Target: a density of 10.15 g/cm³, within 0.30 g/cm³. Candidates: 13 crystals that contain germanium. Each is calculated in turn with r2SCAN, using VASP. For all candidates, the mean atomic mass is already available:

```
candidate    structure  mean atomic mass (u)
Si3GeO8          P-4m2                  23.7
Zr4GeBi7            Pm                 158.4
GeSb         rock salt                  97.2
TaNb2Ge6          C222                  89.2
Hf5GeN8           R-3m                  76.9
SiGeN2O             Cm                  28.9
Si2GeC5             Cm                  23.6
Ni2Si3Ge         Pn-3m                  45.7
TaNbGe2          P-6m2                 104.8
SiGe3              R3m                  61.5
SiGeC4N8         P-43m                  18.6
TiGeO4            P321                  30.7
NbGe       zinc blende                  82.8
```

Earlier results for crystals that contain germanium show that those with a higher mean atomic mass mostly have a higher density. This guides the choice.

1. First candidate: TiGeO4, with 2.63 g/cm³.
2. The value falls short of the target, so the choice moves to a higher mean atomic mass. TaNbGe2 (104.8 u) gives 7.95 g/cm³.
3. To raise the result, the next crystal has a higher mean atomic mass: Zr4GeBi7, 158.4 u, giving 10.18 g/cm³.

This matches the target of 10.15 g/cm³, so this crystal is the one sought. The search ends after three runs.